At which strain along [010] under uniaxial stress does the volume per atom of TiWSi2 (Pmc2_1) hit 14.320 Å³, within 0.009 Å³? We find out by running r2SCAN calculations in VASP. We can run the calculations at -1.5, -0.75, 0, +0.75 and +1.5 % and at no other settings.

At −0.75 %, the first result is 14.251 Å³. So far the result is too low. We know that stretching a crystal usually gives it more volume, so that points to 0 % as the next setting. It gives 14.295 Å³. A linear estimate from the last two points puts the target near +0.43 %, so we run the closest setting, +0.75 %, and get 14.338 Å³. Between 0 % and +0.75 % the result crosses 14.320 Å³, but there is no setting in between, and neither end is close enough. We report +0.75 %, which gives 14.338 Å³. A linear estimate places the target near +0.44 %.